Of 14 crystals of space group C2/m, one is sought whose transverse speed of sound is 2.28 km/s, within 0.07 km/s. Runs use PET-OMat-S in UPET 0.3.1, one candidate after another.

The candidates, with their known mean atomic mass:

| candidate | mean atomic mass (u) |
|---|---|
| Cu3Au4PdSn4 | 129.98 |
| Ta3NbSe8 | 105.63 |
| InCo2CuO4 | 45.03 |
| Co4Ru | 67.36 |
| Sn3Se2S | 91.02 |
| HfTa2NbC4 | 85.17 |
| In2WMoAs2 | 109.88 |
| TiNb4CN4 | 48.75 |
| TiTa2NbO8 | 52.56 |
| Zr3Hf2N5 | 70.07 |
| MnGeS2 | 47.92 |
| TiMo2SnS8 | 51.25 |
| ZrMo3N4 | 54.39 |
| ZrW3N4 | 87.35 |

For crystals of space group C2/m, earlier results link a higher mean atomic mass with a lower transverse speed of sound in most cases. That trend steers the choice of candidate.

First candidate: Zr3Hf2N5. It gives 3.68 km/s. Since the value is too high, In2WMoAs2 is chosen for its higher mean atomic mass of 109.88 u. Its result is 2.24 km/s. This crystal is the one sought. The search is complete after two runs.